## Films with (10-10) faces: identification of a crystal with a specified ionisation energy

One candidate at a time, PBE0@PBE calculations in GPAW are used to find which of 13 films with (10-10) faces reaches an ionisation energy of 6.4 eV, to within 0.2 eV. The calculations used structures previously relaxed with PBEsol.

From earlier calculations, the band gap is available for every candidate. These values are tabulated below.

| candidate | crystal structure | film | band gap (eV) |
|---|---|---|---|
| AlP(10-10) | wurtzite | 13.4 Å | 3.15 |
| CdS(10-10) | wurtzite | 10.7 Å | 3.09 |
| NaS(10-10) | P-62m | 11.0 Å | 2.15 |
| MgZnO2(10-10) | R-3m | 3.5 Å | 3.85 |
| YF3(10-10) | P-3m1 | 13.6 Å | 10.19 |
| AlN(10-10) | wurtzite | 10.8 Å | 4.66 |
| KMgSb(10-10) | P6_3mc | 4.2 Å | 2.15 |
| Ga2SbP(10-10) | – | 8 Å, P at the surface | 1.90 |
| CdPbS2(10-10) | R-3m | 6.9 Å | 2.55 |
| SnO2(10-10) | P3_121 | 10.6 Å | 3.57 |
| NaSrAs(10-10) | P-62m | 6.7 Å | 1.46 |
| Ga3AsP2(10-10) | – | 10 Å, As at the surface | 2.31 |
| GaN(10-10) | wurtzite | 11.0 Å | 3.53 |

For films with (10-10) faces, a larger band gap has mostly been found together with a higher ionisation energy in earlier results. The next candidate was selected on this basis.

The search begins with YF3(10-10), which gives 11.2 eV. Too high. Next is AlN(10-10), whose band gap is smaller (4.66 eV). Result: 7.0 eV. The target corresponds, by a straight line through the two latest results, to a band gap of about 3.87 eV. MgZnO2(10-10) is closest at 3.85 eV. It gives 7.2 eV. MgZnO2(10-10) does not follow the rule of thumb: its result moved away from the target. Factors besides the band gap matter. Search continued. Since the result is too high, CdS(10-10) follows, its band gap being smaller at 3.09 eV. It gives 6.9 eV. Linear estimate: band gap about 1.82 eV. The closest remaining candidate is Ga2SbP(10-10), at 1.90 eV. Result: 6.0 eV. By the linear estimate, the band gap should be about 2.43 eV. Nearest among the remaining crystals: CdPbS2(10-10), 2.55 eV, giving 6.3 eV. This matches the target within the tolerance, and the search ends with this crystal.